**Selection of a crystal from films that contain antimony by its ionisation energy**

We screen 12 films that contain antimony for an ionisation energy of 5.374 eV, allowing 0.030 eV, with sequential PBE calculations in GPAW 26.7.0. Earlier calculations provide the band gap of each candidate, listed in the following table.

| candidate | crystal structure | film | band gap (eV) |
|---|---|---|---|
| AlGaSbP(11-20) | R3m | 4.2 Å | 1.75 |
| Al2SbAs(11-20) | R3m | 4.2 Å | 1.70 |
| Ga3SbAs2(11-20) | P3m1 | 4.2 Å | 1.31 |
| PbSbBrO2(100) | I4mm | 5.9 Å | 1.17 |
| CuSbS2(100) | Pnma | 9.2 Å | 0.36 |
| In3SbAsN(11-20) | P3m1 | 4.2 Å | 1.26 |
| Al5GaSb6(010) | Cm | 19.8 Å | 0.72 |
| GaAlSb2(010) | Cm | 4.4 Å | 1.18 |
| AgSbTe2(11-20) | R-3m | 8.7 Å | 0.29 |
| BiSb(11-20) | R3m | 6.7 Å | 0.27 |
| B2SbAs(11-20) | P3m1 | 7.1 Å | 0.76 |
| InBSbP(11-20) | P3m1 | 5.9 Å | 0.27 |

In earlier results for films that contain antimony, crystals with a larger band gap mostly show a higher ionisation energy. The search relies on this trend.

Our first calculation, for CuSbS2(100), gives 4.526 eV.

The value falls short of the target. We therefore choose Al2SbAs(11-20), whose band gap is larger at 1.70 eV, and obtain 5.378 eV.

The value matches the target of 5.374 eV within the tolerance, so this crystal ends the search after two runs.